### Target minimum direct gap for SiGe (zinc blende), varying the thickness of a hydrogen-capped film with (110) faces

Goal: find the thickness of a hydrogen-capped film with (110) faces at which the minimum direct gap of SiGe (zinc blende) reaches 0.86 eV, within 0.03 eV. Calculations with PBE in Quantum ESPRESSO answer this. We can run at 4, 9.9, 15.9 and 21.8 Å, nothing in between.

Run one is at 4 Å and gives 2.15 eV. 9.9 Å comes next, because the first run, made at an extreme setting, gave too high a value and left settings on one side only. Result: 1.12 eV. Not far enough yet. The next run, further along at 15.9 Å, gives 0.92 eV. The last step went the right way but not far enough, so the next run is at 21.8 Å, further on. It gives 0.84 eV. Target reached within the tolerance after four runs, so no further runs are needed.